Tuning the in-plane stress of MgHgF4 (Cmmm) through the biaxial strain in the (100) plane

The aim is to find the biaxial strain in the (100) plane at which MgHgF4 (Cmmm) has an in-plane stress of -2.78 GPa, to within 0.40 GPa. Each run uses PBE in CP2K. No setting other than -1.6, -0.8, +0.8 and +1.6 % is available for a run.

The first run, at +0.8 %, gives 1.49 GPa. The current result is too high, and more stretching needs more tensile stress. This points to -1.6 % as the next setting. The run there gives -3.42 GPa. Since the target falls between the values at -1.6 % and +0.8 %, -0.8 % is tried next. It gives -1.63 GPa. The target of -2.78 GPa falls between the results of the neighbouring settings -1.6 % and -0.8 %. Both results lie outside the tolerance, so no setting is found. Of the two, -1.6 % comes closest, with -3.42 GPa. Interpolating linearly gives about -1.31 %.